Which of the crystals of space group P4/mmm that contain oxygen has the wanted effective hole mass

Using r2SCAN in VASP, we calculate the effective hole mass of 14 crystals of space group P4/mmm that contain oxygen one by one until a value of 0.91 mₑ, within 0.05 mₑ, is found.

For each candidate, the band gap is already known from earlier calculations, and we list it below.

\begin{tabular}{lr}
\hline
candidate & band gap (eV) \\
\hline
Cs2SrV4O12 & 3.0 \\
TaAlPb2O6 & 1.9 \\
BaSr2Zr3O9 & 3.8 \\
TaPbNO2 & 0.7 \\
Sr3Zr2SnO9 & 3.7 \\
CaZrAl2O6 & 2.2 \\
Ba3ZrSn2O9 & 2.2 \\
KScTi2O6 & 1.8 \\
SrTiAl2O6 & 0.6 \\
LaLu2YO6 & 1.5 \\
NaScSn2O6 & 2.3 \\
Sr2SiGeO6 & 1.9 \\
Ti3SnPb2O9 & 1.6 \\
Zr3SiO8 & 1.1 \\
\hline
\end{tabular}

The search is guided by a trend seen in earlier results for crystals of space group P4/mmm that contain oxygen, namely that those with a larger band gap mostly also have a larger effective hole mass.

Starting with NaScSn2O6, we obtain an effective hole mass of 1.53 mₑ. Since the value is too high, we choose LaLu2YO6, which has a smaller band gap of 1.5 eV. The calculation yields 0.89 mₑ. The result agrees with the target within the tolerance, so the search ends with this crystal.